Which of 10 crystals that contain sulfur has an effective hole mass within 0.040 mₑ of 0.730 mₑ? Candidates are calculated one by one with MGGAC in VASP. Before the present calculations, each structure was relaxed with HSE06.

The table lists the band gap of each candidate, taken from earlier calculations.

| candidate | structure | band gap (eV) |
|---|---|---|
| LiAl2AgS4 | I-4 | 3.644 |
| AlGa2Ag3S6 | P31m | 1.947 |
| MgSn2SeS2 | I4/mmm | 0.760 |
| MgGe2SeS2 | I4/mmm | 0.850 |
| ScInS2 | P6_3/mmc | 0.753 |
| Al2GaAg3S6 | P31m | 2.346 |
| Ge2Bi2S5 | Cm | 1.084 |
| CdAg2SiSe2S2 | C2 | 1.608 |
| MgPb2SeS2 | I4/mmm | 1.632 |
| Mg5HgSe2S4 | P3m1 | 2.273 |

Among crystals that contain sulfur, a larger band gap has mostly gone with a larger effective hole mass in earlier results. The choice of candidates follows this trend.

The first candidate is Mg5HgSe2S4, with an effective hole mass of 0.604 mₑ. The result is too low, so the next candidate has a larger band gap: Al2GaAg3S6, at 2.346 eV. It gives 0.749 mₑ. The value falls inside the tolerance. This is the crystal the search was for.